The aim is to find the strain along [001] under uniaxial stress that gives AgTe2Se (I4/mmm) a volume per atom of 25.633 Å³, to within 0.020 Å³. Runs with r2SCAN in VASP settle the question. Runs are available only at the following settings: -4.5, -3, -1.5 and 0 %.

The search starts at 0 %, which gives 25.891 Å³. So far the result is too high. It is known that stretching a crystal usually gives it more volume, which points the search toward −1.5 %. That run gives 25.733 Å³. A linear estimate from the last two runs points to about −2.4 %. The run is made at −3 %, the nearest available setting, and yields 25.627 Å³. This is close enough to 25.633 Å³, so no further runs are needed.